# Candidates among crystals that contain carbon for a set maximum zone-centre phonon frequency without LO shift

The search covers 10 crystals that contain carbon. The goal is a maximum zone-centre phonon frequency without LO shift within 6.00 cm⁻¹ of 788.90 cm⁻¹, computed with SevenNet-0 in SevenNet for one candidate after another.

Known mean nearest-neighbour distances from earlier calculations, one per candidate:

| candidate | mean nearest-neighbour distance (Å) |
|---|---|
| Ti4CN2 (I4/mmm) | 2.061 |
| K5AuCO (R3m) | 2.665 |
| ZrTa5Si3C3 (Cm) | 2.279 |
| Nb4As3C (Pmmm) | 2.409 |
| TaNb2C3 (Cm) | 2.235 |
| K5AuSeC (R3m) | 2.835 |
| ZrHf2CN2 (Imm2) | 2.278 |
| Zr2Cr2SiC3 (P3m1) | 2.206 |
| GePb4C3 (P-43m) | 2.417 |
| TaWCN (P-6m2) | 2.211 |

In earlier results on crystals that contain carbon, the maximum zone-centre phonon frequency without LO shift was mostly lower for those with a larger mean nearest-neighbour distance. This trend guides the choice.

The search starts with TaNb2C3, which yields 634.84 cm⁻¹. The value is too low. Moving to a smaller mean nearest-neighbour distance, we take Ti4CN2, whose mean nearest-neighbour distance is 2.061 Å, and obtain 786.84 cm⁻¹. This is the crystal the search was looking for. It took two runs.